Calculations with PET-OMat-S in UPET 0.3.1 are used to search 15 crystals that contain lithium. The target is a maximum zone-centre phonon frequency without LO shift of 758.3 cm⁻¹, with a tolerance of 20.0 cm⁻¹. One candidate is calculated at a time.

The table below gives the volume per atom of each candidate, taken from earlier calculations.

```
candidate,structure,volume per atom (Å³)
BaCaLi2As2,P-3m1,23.942
Li2CdSiGe2,R3m,19.384
Li3La,Cu3Au type,27.030
LiAlS2,I-42d,20.100
LiLu2ZnIn2,P-6m2,22.144
Li2ZrWO6,R3,11.109
Li2MgSiGe2,R3m,19.163
LiGaCuAu,F-43m,14.474
LiCdAuSn,F-43m,19.917
Li2PdO2,Immm,10.642
Li3Mg3Ag2,Amm2,18.612
LiCdAsO4,I-4,15.058
Li2CdPd,Heusler,15.409
LiY3Hg2Pd2,R-3m,24.600
LiFeAsO4,I-4,13.864
```

For crystals that contain lithium, earlier results indicate that the volume per atom and the maximum zone-centre phonon frequency without LO shift tend to move in opposite directions. This informs which candidate to try.

A first calculation, for LiLu2ZnIn2, gives a maximum zone-centre phonon frequency without LO shift of 386.3 cm⁻¹.

This is too low. The next candidate should have a smaller volume per atom. We take LiFeAsO4, with a volume per atom of 13.864 Å³. It gives 762.6 cm⁻¹.

The search is complete after two runs. This is the crystal sought.